The aim is to find, among 11 crystals that contain tungsten, a crystal with a minimum direct gap of 1.496 eV within 0.040 eV. Candidates are calculated one after another with r2SCAN+rVV10 in VASP. For each candidate, the mean nearest-neighbour distance is already available from earlier calculations.

```
candidate          mean nearest-neighbour distance (Å)
WMoSeS3 (Pm)                                      2.43
WTe2 (R3m)                                        2.72
Hg2WO4 (C2/c)                                     1.94
WMo2Te4Se2 (P3m1)                                 2.66
WSe2 (R3m)                                        2.53
W2TeS3 (P3m1)                                     2.47
WMoSe2S2 (Pm)                                     2.45
WTeSe (P6_3mc)                                    2.61
WS2 (R3m)                                         2.40
MgHgW2O8 (P2)                                     1.90
WMoTe3Se (P2_1/m)                                 2.63
```

For crystals that contain tungsten, earlier results suggest that the mean nearest-neighbour distance and the minimum direct gap tend to move in opposite directions. Candidates with a larger mean nearest-neighbour distance are therefore expected to have a smaller minimum direct gap. The search begins with WMoSeS3. Its minimum direct gap is 1.622 eV. Since the value is too high, we turn to W2TeS3, with a larger mean nearest-neighbour distance of 2.47 Å. The result is 1.047 eV. Since the value is too low, we turn to WMoSe2S2, with a smaller mean nearest-neighbour distance of 2.45 Å. The result is 1.604 eV. No match was found. The expected mean nearest-neighbour distance lies between 2.45 Å and 2.47 Å, based on the results collected and on the rule that steered the search. None of the candidates not yet tried falls inside this interval. The one that came closest was WMoSe2S2, with 1.604 eV.